**Locating, among crystals of space group Cm, a crystal of given band gap**

The question here is which of 13 crystals of space group Cm has a band gap of 3.35 eV, to within 0.10 eV. I calculated the band gap of the candidates one after another with SCAN, using VASP. I took the crystal structures from earlier relaxations performed with PBE.

For all candidates the mean atomic mass is available beforehand. I list it in the following table.

| candidate | mean atomic mass (u) |
|---|---|
| HfSnC2 | 80 |
| Si2Ge | 43 |
| Bi4P3Cl3 | 104 |
| Si7GeSn3C3 | 47 |
| Ti2SnPb3O9 | 65 |
| Si2Sn | 58 |
| Cd4B3SbO10 | 42 |
| In4As2PN | 82 |
| Si2Pb | 88 |
| SiGe2C3 | 35 |
| Al2GaBN4 | 24 |
| Ga2In3As5 | 86 |
| YAl3N4 | 28 |

Within crystals of space group Cm, earlier calculations show that the band gap mostly moves against the mean atomic mass, such that a higher mean atomic mass means a smaller band gap. The search followed this trend.

My first calculation was for In4As2PN, giving 0.00 eV. That is too low. Moving to a lower mean atomic mass, I calculated Al2GaBN4, whose mean atomic mass is 24 u, and found 3.30 eV. This matches the target of 3.35 eV within the tolerance, so the search ended here after two runs.